**A target net spin moment per atom among crystals of space group P-6m2 that contain germanium**

We search 8 crystals of space group P-6m2 that contain germanium for a net spin moment per atom of 1.181 μB within 0.030 μB, calculating each candidate separately with PBE in SIESTA. The calculations start from structures already relaxed with PBEsol. The following table lists the density of states near the Fermi level for each candidate, taken from earlier calculations.

\begin{tabular}{lr}
\hline
candidate & DOS within 0.2 eV of the Fermi level (states/eV per atom) \\
\hline
Sc2CoGeN4 & 0.5 \\
Mn2CoPdGe2 & 0.7 \\
Mn2CoAuGe2 & 0.8 \\
Mn2FeCoGe2 & 0.7 \\
Mn2CoCuGe2 & 0.7 \\
Sc2NiGeN4 & 0.6 \\
Co3Ge2 & 0.9 \\
Mn2CoNiGe2 & 0.7 \\
\hline
\end{tabular}

Among crystals of space group P-6m2 that contain germanium, a higher density of states near the Fermi level mostly goes with a larger net spin moment per atom, according to earlier results. The search uses this to pick candidates. The search begins with Sc2CoGeN4, which gives 0.275 μB. Since the value is too low, we move to a higher density of states near the Fermi level and calculate Mn2CoAuGe2 (0.8 states/eV per atom), which yields 1.173 μB. This crystal reaches the target of 1.181 μB within the tolerance, and the search stops.